This section determines the share of Sb replaced by N that brings the density of InSb (zinc blende) to 6.5 g/cm³ within 0.1 g/cm³. The calculations use PBEsol in Quantum ESPRESSO 7.5. The calculations cover only the settings 0, 25, 50, 75 and 100 %.

We start the search at 0 %, which gives 5.7 g/cm³. The search begins at one end of the available settings. The result lies below the target, which points the search inward. The run with 50 % follows and gives 6.5 g/cm³. Here the result reaches the target of 6.5 g/cm³ within the tolerance, and the search ends.